I searched for the strain along [100] under uniaxial stress that gives GaIn3As3P (Pmm2) a volume per atom of 27.436 Å³, accepting a deviation of 0.020 Å³. All runs used LAK with VASP. Runs are possible at -1.5, -0.75, 0, +0.75 and +1.5 % and at no other settings.

At 0 %, the calculation gives 27.557 Å³. At this point the result is too high. It is known that stretching a crystal usually gives it more volume, so the search moves to -1.5 %. This gives 27.337 Å³. Drawing a straight line through the two most recent points puts the target near -0.82 %, so the next run is at -0.75 %, the closest setting available, and it yields 27.447 Å³. The result is within the tolerance, which ends the search after three runs.